Finding the strain along [0001] under uniaxial stress that gives Sc2AlGa3N6 (P3m1) the band gap we want

To find the strain along [0001] under uniaxial stress at which the band gap of Sc2AlGa3N6 (P3m1) comes to 1.301 eV (within 0.007 eV), I did a series of vdW-DF2 calculations with SIESTA. All structures had been relaxed beforehand with PBEsol. The setup allows runs at -2, -1, 0, +1 and +2 %, but not at any other setting.

The first run, at 0 %, gave 1.397 eV. Too high, but with only one run I couldn't tell which way to move. A second run at -2 % gave 1.450 eV. That went the wrong way, so I tried +1 %, on the other side. It gave 1.357 eV. Going by a straight line through the last two points, about +2.8 % should hit the target. The nearest setting, +2 %, gave 1.300 eV. This lands close enough to the target of 1.301 eV, and the search ended after four runs.